Finding the strain along [001] under uniaxial stress that gives SnO2 (rutile) a chosen maximum zone-centre phonon frequency without LO shift

The question is which strain along [001] under uniaxial stress brings the maximum zone-centre phonon frequency without LO shift of SnO2 (rutile) to 706.0 cm⁻¹, within 0.5 cm⁻¹. Runs with PET-OMat-S in UPET 0.3.1 are used to find it. Runs could be carried out at -3, -2, -1 and 0 % and at no other setting.

The initial setting is 0 %. It gives 705.0 cm⁻¹.
The first run was made at an extreme setting. Its result was too low. This left only the settings on one side as candidates. The next choice was −2 %, which gave 709.9 cm⁻¹.
Since the results at −2 % and 0 % bracket the target, −1 % is chosen next. It yields 707.6 cm⁻¹.
No available setting gives a result within the tolerance. The target of 706.0 cm⁻¹ is bracketed by the neighbouring settings −1 % and 0 %. Of these, 0 % comes closest, with 705.0 cm⁻¹. A straight line through the two results meets the target at roughly −0.4 %.